I wanted to find the biaxial strain in the (100) plane at which the mean nearest-neighbour distance of Mo4Te3SeS4 (Cm) reaches 2.495 Å, within 0.001 Å, using PBE+D3(BJ) calculations in VASP. Calculations can be carried out at -1.6, -0.8, 0, +0.8 and +1.6 % and at no other setting.

At 0 %, the first result was 2.491 Å.

The value so far is too low. Since stretching a crystal usually moves its atoms apart, I moved to +1.6 %, which gave 2.501 Å.

The linear estimate from the two latest runs is +0.64 %. Taking the nearest setting, +0.8 %, I obtained 2.496 Å.

The result lies within the tolerance of the target, so no further runs are needed.

I summarize the runs in the table that follows, keeping the order in which they were run.

| strain (%) | mean nearest-neighbour distance (Å) |
|---|---|
| 0 | 2.491 |
| 1.6 | 2.501 |
| 0.8 | 2.496 |